# Which biaxial strain in the (0001) plane gives LaPd5 (P6/mmm) the wanted strain normal to the plane

Goal: find the biaxial strain in the (0001) plane at which the strain normal to the plane of LaPd5 (P6/mmm) reaches 1.39 %, within 0.30 %. Calculations with SCAN in VASP 6.6.1 are used to answer this. Only -3, -1.5, +1.5 and +3 % are available as settings for the runs.

Run 1, at +1.5 %, comes out at −1.55 %. Because a crystal that is stretched in a plane usually gets thinner across it, a value that is too low means stepping toward −3 %. Result: 2.46 %. A straight line through the last two runs reaches the target near −1.8 %. The nearest available setting is −1.5 %, which gives 1.32 %. This meets the tolerance. Search finished.